The task is to find which of 13 crystals of space group I-4 has a band gap of 6.667 eV, give or take 0.200 eV. Each candidate is calculated in turn with PBE, using CP2K.

For each of the candidates, the mean nearest-neighbour distance is known from previous calculations:

| candidate | mean nearest-neighbour distance (Å) |
|---|---|
| ZrGeSn2O8 | 1.9574 |
| Li2AlGaTe4 | 2.6772 |
| LaScTa2O8 | 1.9582 |
| AlGaCu2Se4 | 2.4444 |
| ZnAl2Se4 | 2.4400 |
| MgCu2SiTe4 | 2.6296 |
| GeSnSe4 | 2.4312 |
| ScZnCdCuS4 | 2.3896 |
| KLi2AgF4 | 2.0610 |
| ZnSi2GeP4 | 2.3133 |
| CsLiWO4 | 2.0211 |
| Cd2SiGeAs4 | 2.4842 |
| NaLiB2O4 | 1.6677 |

Earlier results for crystals of space group I-4 show that those with a larger mean nearest-neighbour distance mostly have a smaller band gap. This trend guides the choice among the candidates.

The first candidate is Li2AlGaTe4, whose band gap comes out at 1.719 eV.

Too low, so we move to a smaller mean nearest-neighbour distance. The choice is ZrGeSn2O8, whose mean nearest-neighbour distance is 1.9574 Å, and its result is 1.618 eV.

Contrary to what the mean nearest-neighbour distance suggested, ZrGeSn2O8 takes the result further from the target. The rule of thumb has its limits, and we carry on. Since the value falls short, the search moves to NaLiB2O4, whose mean nearest-neighbour distance of 1.6677 Å is smaller. It gives 6.726 eV.

This result is within the tolerance, and so this crystal is the answer to the search.